### Selecting one of the crystals of space group P-4m2 that contain selenium by its maximum zone-centre phonon frequency without LO shift

The maximum zone-centre phonon frequency without LO shift is to be calculated with PET-MAD-S 1.6 in UPET, one crystal at a time, until one of 8 crystals of space group P-4m2 that contain selenium is found with a value of 162.0 cm⁻¹, within 4.0 cm⁻¹.

Earlier calculations give the volume per atom for every candidate, as the following table shows.

| candidate | volume per atom (Å³) |
|---|---|
| Cd2TeSe | 32.0 |
| Cd2SeS | 27.0 |
| Mg2SeS | 24.5 |
| ZnCdSe2 | 25.6 |
| Hg2SeS | 27.9 |
| Zn2SeS | 21.1 |
| ZnSnSe2 | 29.3 |
| ZnPbSe2 | 30.2 |

The choice of candidates is guided by a trend seen in earlier results for crystals of space group P-4m2 that contain selenium: where the volume per atom is larger, the maximum zone-centre phonon frequency without LO shift is mostly lower.

Candidate 1 is Zn2SeS, giving 283.0 cm⁻¹.

The result lies above the target, which points to a larger volume per atom. The next candidate is Hg2SeS, with 27.9 Å³, and it gives 217.4 cm⁻¹.

Because the last result exceeds the target, ZnPbSe2 is taken next for its larger volume per atom of 30.2 Å³. Its result is 171.8 cm⁻¹.

A linear estimate from the last two results places the target near a volume per atom of 30.7 Å³. The closest remaining candidate is Cd2TeSe, with 32.0 Å³, which yields 159.8 cm⁻¹.

This value satisfies the tolerance, and the search among the crystals stops with this one.